**Finding the biaxial strain in the (0001) plane that gives Si5GeN8 (R-3m) a chosen electronic permittivity**

We look for the biaxial strain in the (0001) plane that brings the electronic permittivity of Si5GeN8 (R-3m) to 5.652 within 0.010, using PBEsol in VASP 6.6.1. Runs are possible at -1.5, -0.75, 0, +0.75 and +1.5 %, and at no other setting.

The first run, at 0 %, gives 5.551.

Since the value is too low and the direction unknown, we add a run at -1.5 %. It returns 5.467.

The last two runs, joined by a straight line, reach the target near +1.80 %. The run at +1.5 %, the nearest setting, returns 5.658.

The run at +1.5 % gives 5.658 and meets the target.

The table lists every run described above, in the order in which we make them.

| strain (%) | electronic relative permittivity |
|---|---|
| 0 | 5.551 |
| -1.5 | 5.467 |
| 1.5 | 5.658 |